Among 13 crystals that contain aluminium, one with an effective hole mass of 0.602 mₑ, within 0.030 mₑ, was sought. Candidates were calculated one after another with r2SCAN, using GPAW.

The minimum direct gap of each candidate, known from earlier calculations, was as follows.

```
candidate     structure  minimum direct gap (eV)
AlGaInAs3          Imm2                    0.982
AlBN2            Pca2_1                    5.335
YScAl4N6             Cm                    2.140
Al2InAsP2            Cm                    2.029
YAl4N5             I4/m                    3.259
Al2GaAsP2          Imm2                    1.937
AlGa2SbAs2        I-4m2                    0.755
AlGa2Ag3S6         P31c                    1.671
Al4Cu2AsPSe4       C222                    1.224
LaZrAlPbO6        F-43m                    3.700
SrAl2P2        P6_3/mmc                    1.764
AlGa4InSb6           Cm                    0.328
Al2GaBAs4          Pmm2                    1.074
```

The search was guided by a trend seen earlier for crystals that contain aluminium: where the minimum direct gap was larger, the effective hole mass was mostly larger as well. First, AlGa2SbAs2 was taken, giving an effective hole mass of 0.137 mₑ. Too low. The search moved to a larger minimum direct gap and chose YScAl4N6, at 2.140 eV, which gave 1.441 mₑ. From the last two results, a straight line gave a minimum direct gap of about 1.249 eV for the target. Al4Cu2AsPSe4, at 1.224 eV, was the nearest remaining crystal and gave 0.502 mₑ. Since the value fell short of the target, the next candidate was AlGa2Ag3S6, with a larger minimum direct gap of 1.671 eV. Its result was 0.608 mₑ. With this result the crystal sought was found, and no further candidates were calculated.